Choice of the strain along [1-100] under uniaxial stress for a wanted band gap in BN (P6_3/mmc)

The task is set for BN (P6_3/mmc). At which strain along [1-100] under uniaxial stress does its band gap come to 3.02 eV, within 0.01 eV? Calculations with LDA in SIESTA are used to answer this. The runs are limited to 0, +1.2, +2.4 and +3.6 %.

The first run is made at +2.4 %. It gives 3.08 eV. This result is too high. To find the direction, a second run is needed. At 0 %, it gives 3.17 eV. By a linear estimate, about +4.0 % is needed. This is rounded to +3.6 %. There, 3.02 eV is obtained. The result is close enough to 3.02 eV, and the search is complete.